Searching sheets that contain chlorine for a wanted ionisation energy

The question is which of 9 sheets that contain chlorine has an ionisation energy of 7.764 eV, to within 0.100 eV. To answer it, we calculate the ionisation energy candidate by candidate, using r2SCAN+D3(BJ) in VASP 6.6.1.

Here is the band gap for each candidate, as found in earlier calculations:

```
candidate          form  band gap (eV)
BiClO          2 layers            3.1
ScAlCl6    single layer            4.4
YCl3       single layer            5.6
VClO       single layer            0.2
ScCl3          2 layers            4.3
InSb2S4Cl      2 layers            1.9
Zn3CdCl8       2 layers            4.9
CuCl2          3 layers            0.7
MgCl2          4 layers            6.7
```

Earlier results tell us something useful about sheets that contain chlorine: when the band gap is larger, the ionisation energy is mostly higher as well. This guides which candidate we pick.

For InSb2S4Cl, the first one we try, the ionisation energy is 6.109 eV. Too low. So we look for a larger band gap and choose Zn3CdCl8, at 4.9 eV. Its result is 8.157 eV. Following a straight line through the two latest results, we want a band gap near 4.3 eV. ScCl3, with 4.3 eV, is the closest one left. It gives 8.532 eV. Here the rule of thumb fails, since ScCl3 gives a value further from the target. The band gap is not all that matters, so we keep searching. To bring the value down, we go to a crystal with a smaller band gap: BiClO, at 3.1 eV. This gives 7.725 eV. This is the one we were after, with the target of 7.764 eV met, and the search ends after four runs.